I searched 10 crystals of space group C2/m for a density of 5.10 g/cm³, with a tolerance of 0.20 g/cm³, calculating one candidate at a time with MACE-MPA-0 in MACE.

For each candidate I already had the mean atomic mass, shown in this table.

```
candidate    mean atomic mass (u)
Si3SnO8                        28
KHf2RuO6                       59
Zr7C3N4                        52
GeSn3O8                        46
Ge4TeSeS2                      70
Ta2NbAlCo8                     79
Sc2Al3GaN6                     27
MgZn2Cd2Se5                    77
TaNb3C4                        63
GaBiTe3                       132
```

In earlier results for crystals of space group C2/m, the ones with a higher mean atomic mass mostly had a higher density, which is what I used here.

The first candidate is GaBiTe3, and its density comes out as 6.89 g/cm³.

With the value too high, the next candidate is Ta2NbAlCo8, with a lower mean atomic mass (79 u). It yields 10.63 g/cm³.

That result for Ta2NbAlCo8 goes against the trend, so the mean atomic mass alone doesn't decide it. I continued from this point. Since the value is too high, the next choice is Sc2Al3GaN6, whose mean atomic mass is lower at 27 u. The result is 4.56 g/cm³.

Linearly, the last two results point to a mean atomic mass of about 32 u. The nearest remaining crystal is Si3SnO8 with 28 u. It comes out at 5.03 g/cm³.

This is the one, and the search ends here.